# Finding the pressure that gives Ni3PdSi2Ge2 (Pm) the wanted lattice parameter c

For Ni3PdSi2Ge2 (Pm), I look for the pressure that brings the lattice parameter c to 5.889 Å, with a tolerance of 0.005 Å. Each run is a PBE calculation in SIESTA. For this question, I am limited to 0, 2.5, 5, 7.5 and 10 GPa.

The first run, at 0 GPa, gives 5.940 Å.

My result is too high at this point. Since pressure usually shortens the lattice parameters, the next setting should be 5 GPa. It gives 5.889 Å.

That meets the tolerance, and the search is complete.